The question here is at which strain along [100] under uniaxial stress the density of Rb2CaHfSe4 (C2/m) reaches 4.96 g/cm³, within 0.01 g/cm³. I answered it with PBEsol calculations in CP2K 2026.2. Only a fixed set of settings could be run, namely 0, +1.2, +2.4 and +3.6 %.

The starting point was 0 %, where the value came out as 5.06 g/cm³. It is known that stretching a crystal usually lowers its density. Because the current value was too high, this pointed to +1.2 % as the next setting, and the run there gave 5.03 g/cm³. A linear estimate from the last two results puts the target near +4.0 %. I used the closest available setting, +3.6 %, which gave 4.96 g/cm³. With this value inside the tolerance, I ended the search, having made three runs.